At what biaxial strain in the (0001) plane does the mean nearest-neighbour distance of In4TeSeS2 (P3m1) come to 2.618 Å, within 0.003 Å? Calculations with MACE-MPA-0+D3(BJ) in MACE 0.3.16 answer this. The available settings are limited to -3, -1.5, 0, +1.5 and +3 %.

At -1.5 %, the first calculation yields 2.631 Å. Our current value is too high, and stretching a crystal usually moves its atoms apart. The search therefore moves to -3 %, which gives 2.619 Å. This lies within the tolerance around the target of 2.618 Å, and the search stops after two runs.